This section describes a search for the biaxial strain in the (010) plane at which the calculated mean nearest-neighbour distance of ZnCd2C3N6 (C2/m) equals 1.4992 Å within 0.0005 Å. All runs used PBEsol as implemented in the unnamed plane-wave code. Runs are available at -1, 0, +1 and +2 % and at no other settings.

Starting at 0 %, we obtain 1.4976 Å.
Given that stretching a crystal usually moves its atoms apart, and that the value found so far is too low, the search continues at +2 %. The result there is 1.5009 Å.
From the last two runs, a linear estimate puts the target at approximately +1.0 %. At +1 %, the closest available setting, the value is 1.4992 Å.
This lies within the tolerance, and the search ends here.